The density of Ta2NbN3 (P3) is to be brought to 12.078 g/cm³, within 0.007 g/cm³, by choosing the strain along [11-20] under uniaxial stress. Calculations use r2SCAN in VASP 6.6.1. Only the settings -2.4, -1.6, -0.8 and 0 % are available for calculation.

Starting at 0 %, the result is 12.034 g/cm³. The last result was too low. The relevant physical fact is that stretching a crystal usually lowers its density. Accordingly, -0.8 % was chosen next. This run gave 12.081 g/cm³. This result matches the target of 12.078 g/cm³ within the tolerance. The search ends here, after two runs. Interpolating between the runs, the exact target of 12.078 g/cm³ lies at about -0.749 %.